PBEsol calculations in VASP 6.6.1 are used to identify, among 10 crystals that contain copper, a crystal whose basal-plane product of resistivity and mean free path equals 7.211 ×10⁻¹⁶ Ω m² within 0.400 ×10⁻¹⁶ Ω m². One candidate is calculated at a time. Values of the volume per atom from earlier calculations are given below for all candidates.

| candidate | volume per atom (Å³) |
|---|---|
| NiCu2Ag (R3m) | 12.5 |
| In4NiCu (P4/mmm) | 19.7 |
| LiCu2P2 (I4/mmm) | 13.9 |
| NiCu3 (I4/mmm) | 11.1 |
| Cu3Ir (I4/mmm) | 12.2 |
| InNiCu (I4mm) | 13.9 |
| Cu3AgPt2 (P3m1) | 13.6 |
| Sr2NiCuAs2 (P-6m2) | 21.4 |
| Cu3Sn (I4/mmm) | 13.8 |
| SrCuAgGe2 (I-4m2) | 19.5 |

In previous results for crystals that contain copper, the volume per atom and the basal-plane product of resistivity and mean free path tend to rise together, so a larger volume per atom is taken to indicate a larger basal-plane product of resistivity and mean free path when candidates are selected.

For InNiCu, chosen as the starting candidate, the basal-plane product of resistivity and mean free path is found to be 7.874 ×10⁻¹⁶ Ω m². Since this result is too high, a crystal with a smaller volume per atom is selected next: Cu3AgPt2, with 13.6 Å³, which gives 7.311 ×10⁻¹⁶ Ω m². With this value, the target of 7.211 ×10⁻¹⁶ Ω m² is reached, and this crystal was taken as the answer after two runs.